The task is to find which of 16 crystals of three elements has a band gap of 1.050 eV, to within 0.100 eV. We work through the candidates one by one. The calculations use r2SCAN+D3(BJ) in VASP 6.6.1. We already have the mean nearest-neighbour distance for each candidate from earlier calculations. Here they are.

<table>
<tr><th>candidate</th><th>structure</th><th>mean nearest-neighbour distance (Å)</th></tr>
<tr><td>BiSbSe3</td><td>R3m</td><td>2.857</td></tr>
<tr><td>ZrSi3S8</td><td>P-3m1</td><td>2.351</td></tr>
<tr><td>Ga8Se7S</td><td>Pm</td><td>2.425</td></tr>
<tr><td>AlPSe4</td><td>I222</td><td>2.246</td></tr>
<tr><td>Ga2In4Se9</td><td>C2/m</td><td>2.524</td></tr>
<tr><td>TiSnS4</td><td>P-6m2</td><td>2.524</td></tr>
<tr><td>NbMoSe4</td><td>Cm</td><td>2.545</td></tr>
<tr><td>HgCdTe2</td><td>P-4m2</td><td>2.825</td></tr>
<tr><td>AgS2N</td><td>Imm2</td><td>1.771</td></tr>
<tr><td>Al2GaP3</td><td>P3m1</td><td>2.355</td></tr>
<tr><td>GeSiC2</td><td>P3m1</td><td>1.905</td></tr>
<tr><td>MgGeN2</td><td>Pna2_1</td><td>1.914</td></tr>
<tr><td>MgIn2S4</td><td>P6_3mc</td><td>2.474</td></tr>
<tr><td>InBiTe3</td><td>Cm</td><td>2.990</td></tr>
<tr><td>Al2PN</td><td>P-6m2</td><td>2.094</td></tr>
<tr><td>InSbSe3</td><td>C2/m</td><td>2.752</td></tr>
</table>

The choice was guided by earlier results for crystals of three elements. In that group, those with a larger mean nearest-neighbour distance mostly have a smaller band gap.

1. First we calculate ZrSi3S8. It gives 0.533 eV.
2. This is too low. So we pick a crystal with a smaller mean nearest-neighbour distance: Al2PN, with 2.094 Å. It gives 1.040 eV.

That matches the target of 1.050 eV within the tolerance. The search ends with this crystal.